**Finding the biaxial strain in the (0001) plane that gives BiSe (P-3m1) the wanted mean nearest-neighbour distance**

Let's find which biaxial strain in the (0001) plane brings the mean nearest-neighbour distance of BiSe (P-3m1) to 2.9369 Å, within 0.0006 Å. The calculations use PBE+D3(BJ) in GPAW 26.7.0. Runs exist for 0, +0.5, +1 and +1.5 %. Those are the only settings we can pick from.

The first run, at 0 %, gives 2.9326 Å. The current value is too low. It is known that stretching a crystal usually moves its atoms apart. Following that, the next setting is +1 %, with a result of 2.9408 Å.

A linear estimate from the last two points puts the target near +0.52 %. So we go to +0.5 %, the closest available setting, and get 2.9366 Å. So the result falls within the tolerance, and the search is finished after three runs.

To keep track, the table below lists every run so far in the order it was carried out.

```
strain (%)	mean nearest-neighbour distance (Å)
0	2.9326
1	2.9408
0.5	2.9366
```